Searching among sheets that contain tellurium for a crystal with a prescribed ionisation energy

We search 12 sheets that contain tellurium for a crystal with an ionisation energy of 4.3 eV, accepting deviations up to 0.1 eV. Each candidate is calculated separately with PBE+D3(BJ) in VASP 6.6.1.

The following table lists the band gap of each candidate, as known from earlier calculations.

```
candidate                       form  band gap (eV)
Ga3Te2Se                single layer           1.44
GaTeCl                  single layer           2.30
MoTe4Br                 single layer           1.03
TeO2                    single layer           2.56
Bi2Te3                  single layer           1.06
Sc2Te3                  single layer           0.41
SbAsTe2Se               single layer           0.73
MnBi2Te4     turned 180°, Te over Te           0.48
BiSbTeSe2    turned 180°, Se over Sb           0.61
InCuTe2                     3 layers           0.28
Sc2Te2Se                single layer           0.57
BiSb5Te6Se3                 2 layers           0.39
```

Since earlier results for sheets that contain tellurium show a higher ionisation energy mostly accompanying a larger band gap, this relation serves as a guide in the search.

1. For BiSb5Te6Se3, with which the search opens, the result is 4.8 eV.
2. To bring the value down toward the target, a crystal with a smaller band gap is chosen next: InCuTe2, at 0.28 eV, which gives 4.3 eV.

With 4.3 eV, InCuTe2 satisfies the target of 4.3 eV, and the search ends after two runs.